**Searching crystals with the rock-salt structure for a chosen effective electron mass**

Which of 8 crystals with the rock-salt structure has an effective electron mass of 0.386 mₑ, within 0.004 mₑ? To find out, the effective electron mass is calculated with r2SCAN in VASP, one candidate at a time. Earlier calculations supply one number per candidate, the band gap:

```
candidate	band gap (eV)
GaN	1.105
LiI	5.074
TlF	2.365
CsI	4.457
KI	4.576
NaI	4.487
RbBr	4.888
RbI	4.442
```

Among crystals with the rock-salt structure, a larger band gap has mostly gone with a larger effective electron mass in earlier results, and the search uses this to pick candidates. For LiI, the first candidate, the result is 0.563 mₑ. The result is too high. Aiming lower, we pick a candidate with a smaller band gap, namely GaN with 1.105 eV, and obtain 0.240 mₑ. The result lies below the target. We move to a crystal with a larger band gap, TlF (2.365 eV), and get 0.288 mₑ. The last two results, taken along a straight line, suggest a band gap of about 4.938 eV. Among the remaining candidates, RbBr with 4.888 eV lies closest. Its result is 0.387 mₑ. That is close enough to the target to end the search, after four runs, with this crystal.